## The biaxial strain in the (001) plane at which Li4VInO6 (Cm) attains a prescribed minimum direct gap

The target is a minimum direct gap of 2.582 eV for Li4VInO6 (Cm), with a tolerance of 0.005 eV. The biaxial strain in the (001) plane is varied between runs, each calculated with LDA in GPAW 26.7.0. The crystal structures had previously been relaxed with PBEsol. At settings other than -1, -0.5, 0, +0.5 and +1 %, no runs could be done.

At 0 %, the first calculation yields 2.558 eV. The value lies below the target. To establish the direction of change, a further run is made at +1 %, which yields 2.606 eV. A straight line fitted through the two latest points meets the target near +0.50 %. The closest setting available, +0.5 %, yields 2.584 eV. With this value the tolerance is met, and the search is complete.